Goal: a volume per atom of 10.835 Å³, within 0.300 Å³, among 11 crystals that contain molybdenum. Method: PET-OMat-S in UPET, applied to one candidate after another. The table gives the known mean atomic mass of each candidate:

| candidate | mean atomic mass (u) |
|---|---|
| CrMoSe6 (Fm-3m) | 77.7 |
| WMoSi3Ge (Amm2) | 72.8 |
| Al2MoO6 (P-31m) | 27.3 |
| WMo (CsCl type) | 139.9 |
| TaPt2Mo5 (P-4m2) | 131.4 |
| TiMoC2 (P-3m1) | 42.0 |
| LuNbMo4 (F-43m) | 108.6 |
| WMo2TeO12 (P4) | 43.5 |
| TiCo2MoSi2 (Pmc2_1) | 53.0 |
| PdPt2Mo3Si3 (P3m1) | 96.5 |
| Ni6MoSn (P2_1/m) | 70.9 |

Among crystals that contain molybdenum, a higher mean atomic mass mostly goes with a larger volume per atom. Earlier results show this. It guides which candidate to try next.

The search begins with CrMoSe6, which gives 28.804 Å³. Too high. The next choice is Al2MoO6, whose mean atomic mass is lower, at 27.3 u. Its result is 9.547 Å³. The linear estimate from the last two results is a mean atomic mass of about 30.7 u. Among the remaining candidates, TiMoC2 is nearest, with 42.0 u. The result is 10.673 Å³. This is the crystal we were looking for. Its result matches the target, 10.835 Å³.